**Searching crystals that contain barium for a chosen band gap**

Out of 12 crystals that contain barium, one with a band gap of 0.6 eV is sought, within 0.1 eV. Each candidate is calculated in turn with LDA in VASP.

The formation energy of each candidate is known from earlier calculations:

```
candidate	formation energy (eV/atom)
Ba2ZrTiO6 (Amm2)	-3.604
BaGe (NiAs type)	-0.064
BaCdPF (P4/nmm)	-1.965
BaCaZr2O6 (Fm-3m)	-3.595
BaSrZrTiO6 (Pmm2)	-3.611
BaMg2Bi2 (P-3m1)	-0.674
Ba2SrSn3O9 (P-3m1)	-2.621
Ba2I2O (Ibam)	-2.592
BaSrCuBrO2 (R-3m)	-2.301
BaSrTiSnO6 (F-43m)	-3.082
BaSr2Sn3O9 (P-3m1)	-2.608
Ba2HfNbO6 (P4/mmm)	-3.515
```

Previous results for crystals that contain barium suggest a link: a higher formation energy mostly comes with a smaller band gap. The choice of candidates follows this. The first calculation, for BaSr2Sn3O9, gives 1.5 eV. The result is above the target. A crystal with a higher formation energy is next, BaCdPF at -1.965 eV/atom, and it gives 1.0 eV. The value lies above the target, so the next candidate needs a higher formation energy. BaMg2Bi2, with -0.674 eV/atom, gives 0.6 eV. That settles it: this is the crystal that was looked for.